Calculations with AM05 in VASP 6.6.1 are used to find the strain along [001] under uniaxial stress at which the density of CoCu2Ag (Pmm2) comes to 9.66 g/cm³, within 0.01 g/cm³. The available runs cover -1.6, -0.8, 0, +0.8 and +1.6 % and nothing in between.

The first run, at −1.6 %, gives 9.78 g/cm³. So far the result is too high, and stretching a crystal usually lowers its density. That points the search toward 0 %, where the value becomes 9.72 g/cm³.

Drawing a straight line through the last two points puts the target near +1.60 %. The closest setting we can use is +1.6 %, and it yields 9.66 g/cm³. The value meets the target of 9.66 g/cm³ within the tolerance. The search is complete after three runs.